This part asks at which biaxial strain in the (110) plane the mean nearest-neighbour distance of Pd (fcc) comes to 2.7398 Å, with a tolerance of 0.0040 Å. To answer this, calculations were run with r2SCAN in VASP 6.6.1. Only a fixed set of settings is available for the runs, namely -3, -2, -1 and 0 %.

At −3 %, the first calculation gives 2.6842 Å. At this stage the value is too low. Since stretching a crystal usually moves its atoms apart, the search moved to −1 %, and the calculation there gave 2.7396 Å. The run at −1 % gives 2.7396 Å, which is close enough to 2.7398 Å. This took two runs.